Setting the strain normal to the plane of ZnO (zinc blende) by biaxial strain in the (111) plane

For ZnO (zinc blende), which biaxial strain in the (111) plane gives a strain normal to the plane of 1.3 % within 0.2 %? Calculations with PBE in Quantum ESPRESSO 7.5 answer this. Runs are possible at -2, -1, +1 and +2 % only.

The first run is at -1 %. It gives 0.8 %.

Current result: too low. From physics, a crystal that is stretched in a plane usually gets thinner across it. So the search moves to -2 %. Result: 1.7 %. No setting meets the tolerance. The target 1.3 % lies between the results for -2 % and -1 %, two neighbouring settings. Neither is close enough. The nearest is -2 %, with 1.7 %. A straight line between the two results reaches the target at about -1.6 %.